### A target minimum direct gap among crystals of three elements

Which of 12 crystals of three elements has a minimum direct gap of 3.115 eV, within 0.100 eV? The minimum direct gap is calculated for one candidate at a time with mBJ in VASP 6.6.1. Before these calculations, the structures were relaxed with r2SCAN.

The candidates and their known mean atomic masses appear in the table.

```
candidate        mean atomic mass (u)
ScAlO3 (Imma)                      24
SrSnO3 (Imma)                      51
Y3Sc4N7 (C2/m)                     39
WSnO5 (C2)                         55
ZnSe3C (R-3c)                      63
MgTiO3 (P4mm)                      24
LiAuTe4 (P2/c)                    119
Ga2SbAs (P-4m2)                    84
GaInSe2 (I222)                     86
Sc5AlN6 (C2/m)                     28
CdSnP2 (I-42d)                     73
MgZnSe2 (P-4m2)                    62
```

Among crystals of three elements, a higher mean atomic mass has in earlier results mostly gone together with a smaller minimum direct gap. The search draws on this tendency. The search starts with ScAlO3. The result is 4.680 eV. Since the value is too high, the next candidate should have a higher mean atomic mass. For SrSnO3 (51 u), the result is 3.172 eV. The result falls within the tolerance around the target. This crystal is therefore the one looked for, found after two runs.